Among 11 crystals of space group P-31c that contain fluorine, one with a lattice parameter a of 5.52 Å to within 0.03 Å is sought. Candidates are calculated one after another, using PBE+U in VASP. The candidates and their known mean atomic mass are listed below.

| candidate | mean atomic mass (u) |
|---|---|
| CaNiCuF6 | 30.7 |
| AlTlNiF6 | 44.9 |
| SrCrAgF6 | 40.2 |
| CrAgPbF6 | 53.5 |
| SrMnCuF6 | 35.6 |
| CaMnZnF6 | 30.5 |
| CdNiCuF6 | 38.7 |
| LiMgNiF6 | 22.7 |
| MgNiCuF6 | 28.9 |
| SrNiCuF6 | 36.0 |
| MgVCuF6 | 28.1 |

Earlier results show that for crystals of space group P-31c that contain fluorine the lattice parameter a is mostly larger when the mean atomic mass is higher. The choice of candidates follows this trend.

The first calculation, for AlTlNiF6, gives 5.57 Å.

As the result lies above the target, SrCrAgF6 is chosen next for its lower mean atomic mass of 40.2 u. It yields 5.82 Å.

Contrary to expectation from the mean atomic mass, the result for SrCrAgF6 is further from the target. The search proceeds with the remaining candidates. With the value too high, the next choice is CaNiCuF6, whose mean atomic mass of 30.7 u is lower. The calculation gives 5.27 Å.

From the last two results, a linear estimate locates the target at a mean atomic mass of about 35.0 u. SrMnCuF6, at 35.6 u, is the closest candidate left and gives 5.51 Å.

With this result the target of 5.52 Å is met within the tolerance, and the search among the crystals ends here.